### Adjusting biaxial strain in the (001) plane to reach a target mean nearest-neighbour distance in Si3Ge3N8 (Imm2)

This search finds the biaxial strain in the (001) plane that brings the mean nearest-neighbour distance of Si3Ge3N8 (Imm2) to 1.8311 Å, with a tolerance of 0.0010 Å. All runs were done with LDA in the unnamed plane-wave code. For this question, the choice is limited to -1.5, 0, +1.5 and +3 %, since those are the only settings at which runs are possible.

Starting at +1.5 %, we obtain 1.8509 Å.

At this point the result is too high. It is known that stretching a crystal usually moves its atoms apart. Following that, the next run uses 0 %, and the value there is 1.8417 Å.

A straight line through the last two runs reaches the target at about -1.7 %. The nearest available setting is -1.5 %, which gives 1.8310 Å.

This is acceptably close to the target of 1.8311 Å, so the search is complete.